Among 10 crystals with the cubic perovskite structure that contain oxygen, we look for a width of the top valence band of 0.90 eV. A deviation of up to 0.01 eV is accepted. Candidates are calculated one by one with r2SCAN, using the unnamed plane-wave code.

The table lists the volume per atom for each candidate. These values come from earlier calculations.

```
candidate  volume per atom (Å³)
KTaO3                      12.7
KNbO3                      12.8
BaSnO3                     14.1
LaAlO3                     10.9
NaNbO3                     12.3
BaTiO3                     12.7
PbTiO3                     12.2
SrTiO3                     11.9
BaZrO3                     14.9
CaTiO3                     11.4
```

We use a trend from earlier results. In crystals with the cubic perovskite structure that contain oxygen, the width of the top valence band is mostly smaller when the volume per atom is larger.

The first candidate is SrTiO3. Its width of the top valence band comes out at 1.06 eV. This is too high. So the next crystal should have a larger volume per atom. We take BaSnO3, with volume per atom 14.1 Å³. It gives 1.00 eV. Since the result is too high, we choose a crystal with a larger volume per atom. This is BaZrO3, at 14.9 Å³. Its result is 0.90 eV. The result is within the tolerance of the target. We have found the crystal.